# Worked exercise: searching films that contain zinc for a given electron affinity

Calculations with PBEsol in VASP, one candidate at a time, are used to find which of 13 films that contain zinc has an electron affinity of 3.28 eV, within 0.05 eV. For each candidate, the band gap is available from earlier calculations, as listed here.

```
candidate        crystal structure                   film  band gap (eV)
ZnP2(001)                 P4_12_12                  9.2 Å           1.37
Zn4SeS3(010)                    Cm                  9.6 Å           2.42
Zn2SeS(010)                     Cm                  3.9 Å           2.64
Zn4CdTeSe4(100)               Imm2                  8.2 Å           1.55
ZnSnAs2(110)                 I-42d                  4.1 Å           0.86
MgZn3Hg2O6(100)                 C2                 15.2 Å           0.44
MgZnSeS(11-20)                 R3m                  6.0 Å           2.47
ZnO(100)                  P4_2/mnm                 11.1 Å           0.96
ZnCdO2(010)                     Cm                  5.1 Å           1.08
Zn3Se2S(100)                Cmc2_1                 17.6 Å           1.89
SrZn2Sb2(10-11)              P-3m1                 10.4 Å           0.28
ZnSnP2(110)                  I-42d                  7.9 Å           0.63
ZnGa2S3O(101)                    –  9 Å, O at the surface           2.30
```

Since earlier results for films that contain zinc show the electron affinity mostly falling as the band gap rises, we choose candidates with this in mind.

Starting with ZnCdO2(010), we find an electron affinity of 4.79 eV.

Too high. We therefore choose Zn2SeS(010), whose band gap is larger (2.64 eV), and find 3.28 eV.

The result fits the target of 3.28 eV, so this is the crystal we wanted. In all, the search took two runs.